The question is which biaxial strain in the (0001) plane brings the density of Ag (P6_3/mmc) to 11.0 g/cm³ within 0.1 g/cm³. It is answered by runs with r2SCAN in the unnamed plane-wave code. Runs are possible only at -4.5, -3, -1.5 and 0 %.

A first calculation at 0 % yields 10.3 g/cm³.

So far the value is too low. It is known that stretching a crystal usually lowers its density. This points to −1.5 % as the next setting. The result is 10.5 g/cm³.

By a straight line through the last two results, the target lies at about −5.3 %. The nearest setting available is −4.5 %. There the result is 11.0 g/cm³.

This lies within the tolerance. The search ends after three runs.